**Determination of the pressure at which La2ScInO6 (P2_1/c) attains a specified lattice parameter c**

At which pressure does the lattice parameter c of La2ScInO6 (P2_1/c) come to 5.75 Å, to within 0.01 Å? This is answered here by PBEsol calculations using the unnamed code. Calculations are available only at the settings 0, 3, 6 and 9 GPa.

The initial run is carried out at 6 GPa and gives 5.78 Å.
So far the value is too high. It is known that pressure usually shortens the lattice parameters, and the search is therefore moved to 9 GPa, where 5.75 Å results.
Agreement with the target within the tolerance is reached, and the search is closed, two runs having been made.